Our question is this: which biaxial strain in the (0001) plane brings the volume per atom of NiCu3Pt (R3m) to 12.29 Å³, to within 0.02 Å³? To find out, we run calculations with PBEsol in the unnamed code. We can only run the calculations at the following settings: 0, +1, +2 and +3 %. Values in between are not available.

The first run, at +3 %, gives 12.58 Å³. The value so far is too high. Since stretching a crystal usually gives it more volume, the next run uses +1 %, and it gives 12.28 Å³. Good, that lies within the tolerance of the target value. The search ends here.